Finding the biaxial strain in the (110) plane at which CoSi2 (fluorite) reaches a target density

At which biaxial strain in the (110) plane does the density of CoSi2 (fluorite) reach 5.13 g/cm³, within 0.01 g/cm³? Calculations with LDA in SIESTA 5.4.2 answer this. Runs can only be done at -1.6, -0.8, 0, +0.8 and +1.6 %. Nothing in between is available.

A first run at +1.6 % gives a value of 5.10 g/cm³. So far the result is too low. It is known that stretching a crystal usually lowers its density. This points to +0.8 % as the next setting, and it gives 5.14 g/cm³. The target of 5.13 g/cm³ is met within the tolerance, and the search finishes after two runs. An exact value of 5.13 g/cm³ would lie at about +1.000 %, by interpolation between runs.